For LuPO4 (I4_1/amd), the band gap should reach 9.04 eV, within 0.03 eV. The task is to find the pressure at which this happens. Each run is a PBE0@PBE calculation in GPAW. These calculations start from structures that had already been relaxed with PBEsol. Results can be computed for 0, 5, 10 and 15 GPa, but not for any other setting.

At 0 GPa, the first run gives 8.79 eV. The first result, taken at the outermost setting, was under the target. The search can only move one way from there, so 10 GPa followed, giving 9.26 eV.

I drew a straight line through the last two results. It meets the target at about 5.3 GPa. The nearest setting is 5 GPa, which gives 9.04 eV. The target of 9.04 eV is met within the tolerance. The search took three runs.